# Finding a crystal with a given maximum zone-centre phonon frequency without LO shift among crystals that contain strontium

Among 11 crystals that contain strontium, which one has a maximum zone-centre phonon frequency without LO shift of 551.9 cm⁻¹, within 20.0 cm⁻¹? Calculations with MACE-MPA-0 in MACE check one candidate at a time. We already have the volume per atom of each candidate from earlier calculations. They are listed below.

```
candidate          volume per atom (Å³)
Sr2HfTiO6 (P4/m)                  13.10
Ba2SrZr3O9 (Cmmm)                 15.20
SrHfAl2O6 (P-3m1)                 12.20
SrTiAl2O6 (P-3m1)                 11.54
SrSc2TiO6 (R32)                   12.96
NaSr2ClO6 (Fm-3m)                 12.16
Sr2ScNbO6 (Amm2)                  13.95
SrCuPbO3 (Imm2)                   15.26
SrLa2SnO6 (R32)                   18.40
SrMnSn2 (I4/mmm)                  28.62
BaSrSnPbO6 (P3m1)                 19.41
```

Earlier results for crystals that contain strontium help here. In these, the maximum zone-centre phonon frequency without LO shift is mostly lower when the volume per atom is larger.

1. The first candidate is SrMnSn2. Its maximum zone-centre phonon frequency without LO shift comes out as 171.4 cm⁻¹.
2. That is too low. So a crystal with a smaller volume per atom is next: BaSrSnPbO6, with 19.41 Å³. It gives 564.9 cm⁻¹.

So this is the crystal we wanted. It meets 551.9 cm⁻¹.